Which of 9 crystals that contain oxygen has a Drude plasma energy of 5.05 eV, within 0.07 eV? We calculated the Drude plasma energy one candidate at a time with r2SCAN in VASP 6.6.1. From earlier calculations, the candidates have the following values of volume per atom.

```
candidate         volume per atom (Å³)
CsO2 (I4/mmm)                    23.06
VWCO (R3m)                       10.32
LaO2 (I4/mmm)                    13.60
Ba3ZnO (Pm-3m)                   32.48
AlWCO (P3m1)                     11.67
Ca3ZnO (Pm-3m)                   22.31
Ba3GaO (Pm-3m)                   31.96
Ca3GaO (Pm-3m)                   21.91
Zr2Hf2O (P4/mmm)                 18.41
```

In earlier results for crystals that contain oxygen, the Drude plasma energy was mostly lower where the volume per atom was larger. The search uses this as a guide.

A first calculation for AlWCO yields a Drude plasma energy of 3.38 eV. Since the result is too low, we chose VWCO, whose volume per atom is smaller at 10.32 Å³, and obtained 5.07 eV. The target, 5.05 eV, is thus matched within the tolerance, and the search ends with this crystal after two runs.